I want to find the strain along [110] under uniaxial stress at which ScAgSe2 (I4_1/amd) has a transverse strain of -0.428 %, within 0.090 %. For this, I run MACE-MPA-0 calculations in MACE. The set of settings I can compute is fixed to -2, -1, +1 and +2 %, and no other setting can be checked.

Run 1 is at -1 %. It gives 0.426 %.
So far the value is too high. It is known that a crystal that is stretched in one direction usually shrinks across it. I therefore choose +1 % as the next setting and obtain -0.426 %.
With this the target is met, and I close the search after two runs.